We want to know at which biaxial strain in the (001) plane the strain normal to the plane of BaSrTi2O6 (Pmm2) comes to -2.5 %, allowing 0.3 % either way. r2SCAN calculations in the unnamed code will tell us. You can only run the calculation at the following settings: -2.4, -1.2, +1.2 and +2.4 %.

We start at -2.4 % and get 4.3 %. We move to +1.2 %, since the value so far is too high and a crystal that is stretched in a plane usually gets thinner across it. This run gives -1.8 %. The direction was right, the step too small. At +2.4 %, further along, the result is -2.6 %. The result is within the tolerance, and the search is finished after three runs.

Here are all of these runs together, in the order we carried them out.

```
strain (%),normal strain (%)
-2.4,4.3
1.2,-1.8
2.4,-2.6
```